### Ni3IrSi4 (Pm): adjusting the biaxial strain in the (010) plane to match a given volume per atom

Here is a search problem. For Ni3IrSi4 (Pm), at which biaxial strain in the (010) plane does the volume per atom come to 12.53 Å³ within 0.01 Å³? The runs use PBEsol in VASP. Keep in mind that results can be obtained for -1.5, -0.75, 0, +0.75 and +1.5 % only, so those are the settings we can check.

The first run, at 0 %, gives 12.50 Å³.

With the result too low, we use a piece of physics: stretching a crystal usually gives it more volume. That puts the next setting at +1.5 %, and the calculation gives 12.56 Å³.

Drawing a straight line through the last two points, we expect the target near +0.75 %. We run the closest setting, +0.75 %, and get 12.53 Å³.

This meets the target of 12.53 Å³ within the tolerance, which took three runs in all.